Pressure as a control parameter for the density of Te2C (Pa-3)

The density of Te2C (Pa-3) was calculated with VASP at the r2SCAN+D3(BJ) level for several values of the pressure, until a value of 5.67 g/cm³ was reached within 0.08 g/cm³. No runs are possible at settings other than 0, 1.5, 3 and 6 GPa.

The search was started at 0 GPa, where 4.11 g/cm³ was found.

The value obtained so far was too low. Since pressure raises the density, the search moved to 3 GPa, which gave 5.09 g/cm³.

From a straight line through the two most recent points, the target is expected at about 4.8 GPa. The run at 6 GPa, the nearest available setting, yielded 5.65 g/cm³.

This result agrees with the target within the tolerance, so that no further runs were required.